At which biaxial strain in the (100) plane does AlWMo2 (P2/m) have a strain normal to the plane of -1.234 %? We accept a deviation of 0.100 %. The calculations use EAM in LAMMPS. Only the settings -1.6, -0.8, +0.8 and +1.6 % can be used for the runs.

Run 1 is at +0.8 %. We get -0.649 %. With +1.6 % we get -1.267 %. We chose this setting because the last value was too high and a crystal that is stretched in a plane usually gets thinner across it. We are close enough to -1.234 % now, so we stop. In total we made two runs.